### Adjusting the share of Se replaced by S to set the lattice parameter c of Cd3HgSe4 (Pm)

For Cd3HgSe4 (Pm), we searched for the share of Se replaced by S yielding a lattice parameter c of 7.40 Å within 0.02 Å, with each run calculated at the PET-MAD-S 1.6+D3(BJ) level in UPET. Runs can be carried out only at 0, 25, 50, 75 and 100 %, with no intermediate settings.

The search starts at 100 % with a result of 7.18 Å. With the first run placed at one end of the range of settings and its result too low, all remaining candidates lie on a single side. Among them, 75 % comes next, and it gives 7.25 Å. From a straight line through the last two points, the target should lie at roughly 21 %. The run at 25 %, the nearest setting available, yields 7.41 Å. This agrees with the target of 7.40 Å within the tolerance, and the search therefore ends here.